A target maximum zone-centre phonon frequency without LO shift among crystals of four elements

This search looks for a crystal with a maximum zone-centre phonon frequency without LO shift of 851.7 cm⁻¹, within 30.0 cm⁻¹, among 10 crystals of four elements. The maximum zone-centre phonon frequency without LO shift is calculated with SevenNet-0 in SevenNet 0.13.0, one candidate at a time. Earlier calculations give the mean nearest-neighbour distance for every candidate. They are listed below.

```
candidate,structure,mean nearest-neighbour distance (Å)
Zn2InAgSe4,I-42m,2.5440
CoPdSiGe,Pm,2.3426
Li2NbVO6,R-3,1.9334
Ni2PdPtGe4,Pm,2.4163
Mg3ZnSi2O8,R-3m,1.7992
Ca2PH3O6,P-62m,1.4135
Rb2Al2SO3,R-3m,2.2319
MgHgNF,P3m1,2.0419
SrMoSnO6,P312,2.0402
ZrTiGe2O6,Fm-3m,2.1305
```

Among crystals of four elements, a larger mean nearest-neighbour distance mostly goes with a lower maximum zone-centre phonon frequency without LO shift. The search uses this to choose the next candidate.

1. The first candidate is Ca2PH3O6. Its maximum zone-centre phonon frequency without LO shift comes out as 3812.4 cm⁻¹.
2. The value is too high. CoPdSiGe is calculated next, because its mean nearest-neighbour distance of 2.3426 Å is larger. The result is 378.0 cm⁻¹.
3. From the two latest results, a linear estimate puts the target at a mean nearest-neighbour distance of 2.2145 Å. The next candidate is Rb2Al2SO3, whose mean nearest-neighbour distance is 2.2319 Å. The calculation gives 932.7 cm⁻¹.

The interval for the wanted mean nearest-neighbour distance is now bounded by 2.2319 Å and 2.3426 Å. This interval follows from the results so far and the search rule. No untried candidate lies inside it, so the search ends here. In total, three runs were made. The nearest value came from Rb2Al2SO3, at 932.7 cm⁻¹.